For LaYAl2O6 (R32), the aim is a volume per atom of 10.68 Å³, within 0.02 Å³. The question is what biaxial strain in the (0001) plane gets there, and PBE calculations in VASP answer it. Here the choice is restricted: a run can be set up at -1, -0.5, 0, +0.5 and +1 %, but nowhere else.

To begin with, a calculation at 0 % yields 10.79 Å³.

The result so far is too high, and physics points the way: stretching a crystal usually gives it more volume. Moving accordingly to -0.5 % gives 10.71 Å³.

The direction was right but the distance was not, so -1 % comes next, with a result of 10.63 Å³.

Neither -1 % nor -0.5 % lands within the tolerance, although these neighbouring settings give results on either side of 10.68 Å³. The nearer one is -0.5 %, with 10.71 Å³. Interpolating in a straight line, the target would be reached at about -0.69 %.